**Density of states near the Fermi level among sheets that contain arsenic**

The question addressed here is which of 9 sheets that contain arsenic has a density of states near the Fermi level of 0.152 states/eV per atom, within 0.020 states/eV per atom. The density of states near the Fermi level is calculated for one candidate at a time with PBE+D3(BJ) in VASP 6.6.1. Previous calculations have established the mean nearest-neighbour distance of each candidate, and these values are summarized in the table.

```
candidate            form  mean nearest-neighbour distance (Å)
TaPtAs2Br2       2 layers                                2.590
Sc2Bi2As3I3      2 layers                                2.797
V2AsPS6          2 layers                                2.228
IrAsI            2 layers                                2.560
Fe2AsI           4 layers                                2.474
AuBiAsBr     single layer                                2.803
TaAsCl       single layer                                2.594
W4As3Te2I3   single layer                                2.637
TaMoAs2I2        2 layers                                2.633
```

Earlier results for sheets that contain arsenic show that those with a larger mean nearest-neighbour distance mostly have a lower density of states near the Fermi level, and this tendency guides the choice of candidates.

The search begins with TaMoAs2I2, for which the calculation gives 0.413 states/eV per atom. Because this value is above the target, the next calculation concerns AuBiAsBr, whose mean nearest-neighbour distance is larger, at 2.803 Å. It returns 0.140 states/eV per atom. With this value the search is complete, as this crystal meets the requirement.